Among 9 crystals that contain selenium, the search looks for one with a band gap of 0.263 eV, within 0.040 eV. Each candidate is calculated separately with LDA (VWN) in FLEUR MaX-R8.1. These calculations start from structures relaxed with another method, PBE.

The known mean atomic mass of the candidates is as follows.

```
candidate    structure  mean atomic mass (u)
PbSe         rock salt                   143
Mg2HgSe3         P-3m1                    81
Sc2SeO2         I4/mmm                    40
Mg2SeS            P3m1                    40
TlSe       zinc blende                   142
Hg4Te3Se          P3m1                   158
Zn4Te3Se          P3m1                    90
TaSe4           P4/mcc                    99
TlSe         CsCl type                   142
```

In crystals that contain selenium, the band gap is mostly smaller when the mean atomic mass is higher, as earlier results show. The search uses this trend to pick candidates. First calculated is TlSe (CsCl type). Its band gap comes out as 0.000 eV. With the value too low, TaSe4 follows, with a lower mean atomic mass of 99 u. It yields 0.000 eV. The result is too low, so the next candidate has a lower mean atomic mass: Zn4Te3Se, with 90 u. It gives 0.381 eV. The search ends without a match. Based on the results so far and the rule that guided the search, the wanted crystal should have a mean atomic mass between 90 u and 99 u, but none of the untried candidates falls in this range. The closest result came from Zn4Te3Se, with 0.381 eV.